### RbAu3Se2 (P-3m1): band gap as controlled by biaxial strain in the (0001) plane

Target: a band gap of 1.34 eV ± 0.02 eV for RbAu3Se2 (P-3m1). The setting varied is biaxial strain in the (0001) plane, and each run is a PBEsol calculation in Quantum ESPRESSO 7.5. The available settings are limited to 0, +1.2, +2.4 and +3.6 %.

The first run, at 0 %, gives 1.08 eV.

An undershoot at the very first run, which used the outermost setting, leaves a single direction open. Moving one step in that direction, to +2.4 %, gives 1.33 eV.

As this is close enough to the target of 1.34 eV, no further runs were needed.